### Finding the biaxial strain in the (0001) plane at which ZnO (wurtzite) attains a target density

Calculations with Quantum ESPRESSO at the PBEsol level were used to find the biaxial strain in the (0001) plane for which the density of ZnO (wurtzite) lies within 0.02 g/cm³ of 5.91 g/cm³. I could run the calculations only at the following settings: -3, -1.5, 0, +1.5 and +3 %.

I began at 0 %, which gave 5.73 g/cm³.

It is known that stretching a crystal usually lowers its density. Because the current value was too low, this pointed to -1.5 % as the next setting, and the run there gave 5.82 g/cm³.

From a straight line through the previous two runs, I estimated about -3.0 %. The nearest setting available was -3 %, where the value came out as 5.91 g/cm³.

The result meets the target of 5.91 g/cm³ within the tolerance, which ended the search after three runs.